Here the strain along [100] under uniaxial stress serves as the setting to be tuned. The goal is a minimum direct gap of 0.52 eV for Zn8Cd2TeSeS8 (Pm), within 0.01 eV, as calculated with PBEsol in Quantum ESPRESSO 7.5. The available runs cover the settings -1.5, -0.75, 0, +0.75 and +1.5 %. No other setting can be run.

The initial setting is 0 %. It gives 0.56 eV. The value exceeds the target. A second setting, +1.5 %, is tried to see how the result responds. It gives 0.48 eV.

The last two runs suggest, by a linear estimate, a setting of about +0.75 %. The closest available one is +0.75 %. It gives 0.52 eV. The target of 0.52 eV is met at +0.75 %, where the result is 0.52 eV.